Screening crystals of four elements for a target minimum direct gap

Among 11 crystals of four elements, we look for a minimum direct gap of 1.62 eV, within 0.05 eV, and run rev-vdW-DF2 in CP2K on one candidate at a time. Before these calculations, we relax the crystal structures with PBE+D3(BJ).

The following table lists the mean atomic mass, known beforehand for every candidate.

| candidate | mean atomic mass (u) |
|---|---|
| AlGa2B3N6 (P-6) | 23.57 |
| AlIn2B3N6 (P-6) | 31.09 |
| ZrHf2Se2S4 (C2/m) | 81.60 |
| WMo3Se5S3 (P3m1) | 80.23 |
| WMoSe2S2 (Pm) | 83.64 |
| W2Mo2TeS7 (P3m1) | 75.97 |
| PtSnSe2S2 (C2/m) | 89.31 |
| Sc2Sb2Te3S3 (Cm) | 81.24 |
| CaZnSn2O4 (P4mm) | 50.86 |
| WMoSe2S2 (P-6m2) | 83.64 |
| WMo3Se7S (P3m1) | 88.05 |

Among crystals of four elements, a higher mean atomic mass mostly goes with a smaller minimum direct gap, according to earlier results. The search uses this to pick the next candidate.

The first candidate is AlGa2B3N6, and its minimum direct gap comes out as 2.59 eV.

Since the value lies above the target, we choose a higher mean atomic mass and calculate W2Mo2TeS7 (75.97 u), which gives 1.10 eV.

A linear estimate from the last two results suggests a mean atomic mass of about 57.68 u. Among those left, CaZnSn2O4 is nearest, at 50.86 u. Its result is 1.79 eV.

The search rule, applied to the results so far, puts the mean atomic mass of the wanted crystal between 50.86 u and 75.97 u. No remaining candidate has a mean atomic mass in that window, so the screening stops here. The nearest value comes from CaZnSn2O4, with 1.79 eV.